**Screening crystals that contain germanium by minimum direct gap**

We search 13 crystals that contain germanium for one with a minimum direct gap of 1.266 eV, within 0.050 eV. One candidate at a time is calculated with PW91 in SIESTA. All structures had first been relaxed with PBE. The properties were then calculated with another method. Below, the candidates are listed together with their mean atomic mass, which is known beforehand.

```
candidate	structure	mean atomic mass (u)
In2Cd3GeO8	Cm	55
Ba6SiGeI4	Fdd2	119
Zr2HfGe3O9	P-3m1	48
SiGe3	P-3m1	61
Si4GeSn	Imm2	51
Si9Ge5	Cm	44
Si5Ge	P3m1	36
GeSnO4	Cmmm	43
Ge2Bi2Te4S	Cm	123
HfGe3O8	Pmmm	44
Ti3GeO8	Pmmm	29
SiGe2	Pmn2_1	58
SiGe	zinc blende	50
```

To decide which candidate to try, we use what is known about crystals that contain germanium. Earlier results show that those with a higher mean atomic mass mostly have a smaller minimum direct gap.

Starting with GeSnO4, we obtain 0.377 eV. The value is short of the target, so a crystal with a lower mean atomic mass comes next. For Ti3GeO8, with 29 u, the result is 1.234 eV. The value is within the tolerance. This crystal is therefore the one sought, and the search ends after two runs.